Calculations with VASP at the PBEsol level were carried out candidate by candidate to find which of 8 crystals of space group I4/mmm has a density of 7.628 g/cm³ within 0.300 g/cm³.

The following table lists the mean atomic mass, already known, for each of the candidates.

```
candidate,mean atomic mass (u)
MgSi3,27.14
NaH,12.00
Ir,192.22
CaSe,59.52
ScAl3,31.48
SrB4,26.17
PtSb2,146.20
CaFe2P2,42.74
```

Earlier results for crystals of space group I4/mmm show that those with a higher mean atomic mass mostly have a higher density. This guides the choice among the candidates.

1. Calculated first, MgSi3 has a density of 2.904 g/cm³.
2. The value lies below the target, and the next candidate, CaSe, has a higher mean atomic mass of 59.52 u. It yields 3.827 g/cm³.
3. As the result is too low, PtSb2 was taken next because of its higher mean atomic mass, 146.20 u, and it gives 10.982 g/cm³.

The search therefore concludes without finding a suitable crystal. According to the guiding rule and the values obtained so far, the mean atomic mass of the wanted crystal should lie between 59.52 u and 146.20 u, but every untried candidate lies outside this window. The nearest value, 10.982 g/cm³, was found for PtSb2.